We want to find the biaxial strain in the (001) plane at which PbSeO3 (P2_1/m) has a density of 6.872 g/cm³, within 0.010 g/cm³. The runs are done with rVV10 in the unnamed code. Keep in mind that calculations are available only at -1.6, -0.8, 0, +0.8 and +1.6 %, so the answer has to be one of these settings.

At +1.6 %, the first calculation yields 6.660 g/cm³. So far the result is too low. Recall that stretching a crystal usually lowers its density. Following that, we try 0 % next and obtain 6.800 g/cm³. A linear estimate from the last two points puts the target near −0.82 %. We take the closest setting, −0.8 %, and obtain 6.871 g/cm³. That is close enough to the target of 6.872 g/cm³, and the search ends after three runs.